Question: what thickness of a film with (11-20) faces gives MgZnCdO3 (P3m1) an ionisation energy of 5.095 eV, within 0.010 eV? The runs below use PBE as implemented in VASP. Available settings: 4.7, 6.3, 7.9 and 9.4 Å. Calculations at other settings are not possible.

I start at 6.3 Å and obtain 5.160 eV. This is too high. A single run does not tell me the direction, so I add a run at 4.7 Å and get 5.378 eV. The value moved away from the target, so I go the other way, to 7.9 Å. It gives 5.149 eV. Since the last step helped but did not suffice, I go further, to 9.4 Å, and obtain 5.093 eV. That is within the tolerance, so the search ends here.